From 10 crystals of space group I-4 that contain oxygen, a crystal with an elastic constant C33 of 160.8 GPa, within 8.0 GPa, is to be found. Candidates are calculated singly with SevenNet-l3i5+D3(BJ) in SevenNet. From previous calculations, the formation energy is available for each candidate. These values are given below.

| candidate | formation energy (eV/atom) |
|---|---|
| ScTi2TaO8 | -3.083 |
| Zn4SiGeO8 | -1.820 |
| SiGeSn2O8 | -1.872 |
| HfZn4SiO8 | -2.097 |
| ScZr2TaO8 | -3.270 |
| ScBiO4 | -1.601 |
| GaNO4 | -0.621 |
| Zn4SiSnO8 | -1.720 |
| LaScTaNbO8 | -3.105 |
| AlNO4 | -1.069 |

In choosing among the candidates, use is made of the observation that, for crystals of space group I-4 that contain oxygen, a higher formation energy mostly goes with a lower elastic constant C33.

1. The search starts with GaNO4, for which 64.7 GPa is obtained.
2. Too low. A lower formation energy is chosen next, that of Zn4SiSnO8 (-1.720 eV/atom), which yields 143.6 GPa.
3. From a straight line through the two latest results, a formation energy of about -1.960 eV/atom is expected. Of the remaining crystals, SiGeSn2O8 (-1.872 eV/atom) is nearest, giving 196.6 GPa.
4. The result is too high. Zn4SiGeO8, whose formation energy is higher at -1.820 eV/atom, follows and gives 166.4 GPa.

This crystal is therefore the one that was sought, and the search ends.